A search among crystals that contain lithium for a target effective hole mass

This section searches 9 crystals that contain lithium for one whose effective hole mass equals 2.131 mₑ, allowing a deviation of 0.080 mₑ. Each candidate is calculated separately in GPAW with PBE+D3(BJ). Prior to these calculations, the crystal structures were relaxed with PBEsol. Previous calculations have established the band gap of each candidate. The table below presents these values.

```
candidate,band gap (eV)
Li8Se3S (Pm-3m),3.676
LiAlS2 (Pmmm),0.667
LiBO2 (P2_1/c),5.705
LiCu3O2 (R-3m),1.270
Li8SeS3 (Pm-3m),4.044
Li4Zn4As3P (P-43m),1.012
LiGaS2 (P-3m1),1.524
Na5Li3F8 (I4/mmm),6.927
Li4Zn4AsP3 (P-43m),1.056
```

As earlier results for crystals that contain lithium show, those with a larger band gap mostly have a larger effective hole mass as well, and this relationship informs the order in which candidates are examined. The calculation for LiCu3O2, taken first, gives 0.502 mₑ. To raise the result, a candidate with a larger band gap is selected, namely Na5Li3F8 (6.927 eV). It yields 2.397 mₑ. A straight line through the last two results places the target at a band gap of about 6.133 eV. Of the remaining candidates, LiBO2 comes nearest, with 5.705 eV, and it gives 2.177 mₑ. The result matches the target of 2.131 mₑ within the tolerance, so this crystal is identified as the one sought.